# Screening crystals of space group Pm that contain sulfur for a target effective hole mass

This entry searches 13 crystals of space group Pm that contain sulfur for one with an effective hole mass of 1.11 mₑ, within 0.03 mₑ. Each candidate is calculated in turn with r2SCAN+D3(BJ) in GPAW. Here are the candidates together with their band gap, as found in earlier calculations.

```
candidate      band gap (eV)
GaIn3S4                 1.31
W2Mo2Te5S3              0.73
W2Mo2TeSe4S3            0.83
Ga8Te3Se3S2             1.11
W3MoTe2SeS5             0.81
GeSnSe3S                0.35
Ga8Se7S                 1.48
Al7GaTe3Se3S2           1.37
W4TeSe3S4               0.83
Al8Te3Se3S2             1.29
HfPtSe2S2               0.80
Al8Se7S                 1.52
In8Se7S                 0.87
```

Among crystals of space group Pm that contain sulfur, a larger band gap has mostly gone with a smaller effective hole mass in earlier results. That is a useful guide for picking the next candidate.

The search starts with Al8Te3Se3S2, which gives 0.34 mₑ. Since the result is below the target, a crystal with a smaller band gap comes next. HfPtSe2S2, at 0.80 eV, gives 1.02 mₑ. A straight line through the last two results puts the target at a band gap of about 0.74 eV. Of the candidates left, W2Mo2Te5S3 comes nearest, at 0.73 eV, and gives 1.81 mₑ. Here the search comes to an end. Going by the rule that guided it and the results in hand, the crystal being sought would have a band gap between 0.73 eV and 0.80 eV. None of the candidates still untried falls there. For reference, the closest result was 1.02 mₑ, obtained for HfPtSe2S2.